# Strain along [0001] under uniaxial stress needed for a given minimum optical phonon frequency in AlSn (WC type)

For AlSn (WC type), the strain along [0001] under uniaxial stress is sought at which the minimum optical phonon frequency comes to 113.2 cm⁻¹ (within 0.4 cm⁻¹). The runs use PBE in the unnamed code. Only the settings -4.5, -3, -1.5 and 0 % are available for runs.

Starting at 0 %, the result is 121.2 cm⁻¹. With the first run at the edge of the range already too high, the remaining candidates all lie on one side. The next is -1.5 %, with 118.9 cm⁻¹. By a straight line through the last two points, the target lies at about -5.2 %. -4.5 % is nearest and gives 113.1 cm⁻¹. The target 113.2 cm⁻¹ is met within the tolerance, and the search ends.